The aim is to find, among 12 crystals that contain phosphorus, one with a density of states near the Fermi level of 0.38 states/eV per atom to within 0.03 states/eV per atom. Each candidate is calculated in turn with r2SCAN+rVV10 in VASP 6.6.1. All crystals entered the calculations in structures previously relaxed with rev-vdW-DF2. The following table gives the known mean atomic mass for all candidates.

| candidate | mean atomic mass (u) |
|---|---|
| MnFeP2S6 (C2) | 36.5 |
| InB3P2N2 (P-6m2) | 29.7 |
| VWP2I2 (P-6m2) | 91.8 |
| HgSnPN (P-6m2) | 91.1 |
| WPI (P-6m2) | 113.9 |
| NbPF (P-6m2) | 47.6 |
| MoPI (P-6m2) | 84.6 |
| Cr2SbP2 (P6_3/mmc) | 57.5 |
| CrPI (P-6m2) | 70.0 |
| HgSiPN (P-6m2) | 68.4 |
| RuPI (P-6m2) | 86.3 |
| GaBSbP (R3m) | 58.3 |

Candidates are chosen using a trend seen in earlier results for crystals that contain phosphorus. Those with a higher mean atomic mass mostly show a higher density of states near the Fermi level. We begin with CrPI, which gives 0.61 states/eV per atom. Too high. The next choice is NbPF, whose mean atomic mass of 47.6 u is lower, and its result is 0.40 states/eV per atom. The result is close enough to 0.38 states/eV per atom, and this crystal completes the search.